In this part I wanted to find out at which pressure the density of W3MoO12 (P4mm) reaches 6.53 g/cm³, within 0.03 g/cm³. To answer this I ran calculations with PBEsol in GPAW 26.7.0. The settings available to me were 0, 4, 8, 12 and 16 GPa, and no others.

At 0 GPa, where I began, the value came out as 6.27 g/cm³.

The value so far was too low. Since pressure raises the density, I moved to 8 GPa, which gave 6.55 g/cm³.

That is close enough to the target of 6.53 g/cm³, and the search ended after two runs.

If I interpolate between the runs, exactly 6.53 g/cm³ would be reached at about 7.43 GPa.